The study seeks the pressure at which SrHfAl2O6 (R32) has a density of 6.60 g/cm³, within 0.01 g/cm³. We run RPBE in VASP to find it. Runs are available at 0, 1.5, 3 and 4.5 GPa and at no other setting.

Our first run uses 1.5 GPa and returns 6.49 g/cm³.

With the value too low, the study turns to the side that the physics favours, because pressure raises the density. It runs 4.5 GPa and obtains 6.61 g/cm³. The result lies within the tolerance, which ends the search after two runs.